This brief searches 11 films that contain selenium for an electron affinity of 3.89 eV within 0.03 eV. Candidates are calculated one by one with PBEsol in the unnamed plane-wave code.

The table sets out the band gap of every candidate, as known from earlier calculations.

```
candidate           crystal structure                     film  band gap (eV)
MgCdSeS(11-20)                   P3m1                    4.2 Å           2.77
PbSe(001)                           –   9 Å, Pb at the surface           0.68
Mg4Se3S(11-20)                  P-6m2                    4.5 Å           2.66
Mg5Zn10Te9Se6(100)                  –  11 Å, Se at the surface           1.56
BaFe2Se3(001)                    Pnma                    4.5 Å           0.21
SrAgBiSe3(010)                 P2_1/m                    4.2 Å           1.51
Zn4HgTe2Se3(11-20)                R3m                    6.2 Å           1.52
Zn4Se3S(11-20)                    R3m                    5.9 Å           2.02
KNaSe(110)               half-Heusler                    5.2 Å           2.02
Ag3PSe4(100)                   Pmn2_1                    3.9 Å           1.20
Cd4Se3S(010)                       Cm                    4.3 Å           2.21
```

In films that contain selenium, as earlier results show, a smaller electron affinity mostly accompanies a larger band gap. The search uses this as a guide.

Candidate one is MgCdSeS(11-20): 3.59 eV.

The result falls short, so a smaller band gap is tried: Mg4Se3S(11-20), at 2.66 eV, gives 3.29 eV.

Against the rule of thumb, Mg4Se3S(11-20) lands further from the target. The band gap alone does not decide the outcome, and the search goes on. As the value is below the target, Zn4Se3S(11-20) is chosen next for its smaller band gap of 2.02 eV. It yields 3.72 eV.

The straight line through the two latest results meets the target at a band gap near 1.77 eV. The next candidate, Mg5Zn10Te9Se6(100) (1.56 eV), returns 3.89 eV.

This crystal is the one sought, and the search ends.